I looked for the pressure at which MgZn4CuO6 (P3m1) has a lattice parameter a of 3.30 Å, allowing 0.01 Å either way, using CHGNet 0.3.0 in the chgnet package. The calculations can only be carried out at 0, 2, 4 and 8 GPa, so the answer is limited to these settings.

At 8 GPa, the first calculation gave 3.25 Å.

It is known that pressure usually shortens the lattice parameters. As the value was too low, the next run used 2 GPa, and the result was 3.28 Å.

A linear estimate from the last two runs places the target at about -2.0 GPa. I ran the nearest available setting, 0 GPa, and obtained 3.30 Å.

With this result the target is met within the tolerance, after three runs.